**Which of the crystals that contain arsenic has the wanted minimum direct gap?**

Which crystal has a minimum direct gap of 0.770 eV, within 0.030 eV? There are 10 crystals that contain arsenic to choose from. We calculate the minimum direct gap for one at a time, with HSE06 in VASP.

Earlier calculations give the mean nearest-neighbour distance of each candidate. They are listed below.

| candidate | mean nearest-neighbour distance (Å) |
|---|---|
| Sc6AsN5 (P31m) | 2.1321 |
| Ga4As3P (P-43m) | 2.4130 |
| Al3Ga2InAs6 (P3m1) | 2.4734 |
| GaInAsP (Pmm2) | 2.4583 |
| ZnSnAsP (I2_12_12_1) | 2.4539 |
| CaInAsO (P6_3mc) | 2.2915 |
| AlCdAsSe (R3m) | 2.4847 |
| Mg2AsP7 (P1) | 2.2736 |
| AlGa2InAs4 (Amm2) | 2.4757 |
| Ga4SbAs3 (P-43m) | 2.4955 |

What do earlier results tell us? For crystals that contain arsenic, the minimum direct gap is mostly smaller when the mean nearest-neighbour distance is larger. We pick candidates with this in mind.

We start with Mg2AsP7. The result is 1.253 eV.

This is too high. So we pick a crystal with a larger mean nearest-neighbour distance: Ga4As3P, with 2.4130 Å. It gives 1.652 eV.

For Ga4As3P the value moved the wrong way. The rule of thumb fails here. The mean nearest-neighbour distance alone does not decide the result. We continue. We are too high. A crystal with a larger mean nearest-neighbour distance should help. Ga4SbAs3 has 2.4955 Å and gives 0.785 eV.

This is the crystal sought. We found it after three runs.